Finding the pressure that gives Y2GaInO6 (P-6m2) the wanted band gap

Using PBEsol in VASP 6.6.1, we looked for the pressure at which the band gap of Y2GaInO6 (P-6m2) comes to 2.33 eV, allowing a deviation of 0.03 eV. The available runs are restricted to 0, 4, 8, 12 and 16 GPa, and intermediate settings were not computed.

At 0 GPa, the starting point, the result is 2.28 eV. With the first run at an extreme setting giving too low a value, there was only one way to go, and 4 GPa was run next, giving 2.41 eV. The search ends without a match. The settings 0 GPa and 4 GPa are neighbours, and the target of 2.33 eV falls between their results, yet both miss the tolerance. The closest result, 2.28 eV, comes from 0 GPa. Interpolating linearly between the two suggests about 1.5 GPa.